We searched 10 crystals that contain silicon for one with a density of 5.6 g/cm³, within 0.1 g/cm³, computing the density of each candidate in turn with vdW-DF-cx in SIESTA.

We already had the mean atomic mass of each candidate, listed here.

```
candidate          mean atomic mass (u)
SiGe5 (I-4m2)                        65
Co2Ni2SiGe3 (Pm)                     60
SiC (P3m1)                           20
SiSnC2 (P-4m2)                       43
HfTi2MoSi4 (Pmm2)                    60
NiSi (P4/mmm)                        43
Si3Sn (P3m1)                         51
Si5Sn (Imm2)                         43
SiSn3C (R3m)                         79
SiO2 (I4_1/amd)                      20
```

In earlier results for crystals that contain silicon, the density was mostly higher where the mean atomic mass was higher. The search uses this as a guide. A first calculation for Si3Sn yields a density of 3.5 g/cm³. The value is below the target, and the next candidate therefore has a higher mean atomic mass. For SiSn3C, with 79 u, the result is 5.6 g/cm³. The target, 5.6 g/cm³, is thus matched within the tolerance, and the search ends with this crystal after two runs.